The problem is to find the pressure at which the Fermi velocity of Fe3Ni (Fm-3m) reaches 1.83 ×10⁵ m/s, within 0.01 ×10⁵ m/s. Calculations with LDA in SIESTA are used to answer it. The crystal structures used here had previously been relaxed with PBEsol. Only the settings 0, 3, 6, 9 and 12 GPa may be used for runs. Intermediate values are not accessible.

At 6 GPa, the initial run gives 1.87 ×10⁵ m/s.
This value is too high. One run alone cannot show which way to go, so we next calculate at 9 GPa, with the result 1.83 ×10⁵ m/s.
This value is close enough to 1.83 ×10⁵ m/s, and the search is complete after two runs.